The question here is which of 8 crystals of space group P-3m1 has a longitudinal speed of sound of 2.9 km/s, within 0.1 km/s. The longitudinal speed of sound was calculated with RPBE in SIESTA, for one candidate at a time. We list below the mean atomic mass of all candidates, which is known beforehand.

| candidate | mean atomic mass (u) |
|---|---|
| HfMoN2 | 75.6 |
| ScGaCu2O4 | 38.2 |
| CdPb2S3 | 103.8 |
| CdPb2Te3 | 151.6 |
| CdPb2Se3 | 127.3 |
| TiMoN2 | 43.0 |
| Lu2Mg9Sc | 51.1 |
| GaInCu2O4 | 47.0 |

Earlier results for crystals of space group P-3m1 show that those with a higher mean atomic mass mostly have a lower longitudinal speed of sound. We use this to guide the choice of candidates.

We started with ScGaCu2O4, which gives 6.1 km/s.

The value lies above the target. A crystal with a higher mean atomic mass is therefore next: CdPb2S3, whose mean atomic mass is 103.8 u. It gives 3.6 km/s.

A linear estimate from the last two results places the target near a mean atomic mass of 122.2 u. The closest remaining candidate is CdPb2Se3, at 127.3 u, which gives 3.1 km/s.

Too high a value calls for a higher mean atomic mass. The next candidate is CdPb2Te3, at 151.6 u, and it gives 2.9 km/s.

The search is complete: this is the crystal being looked for.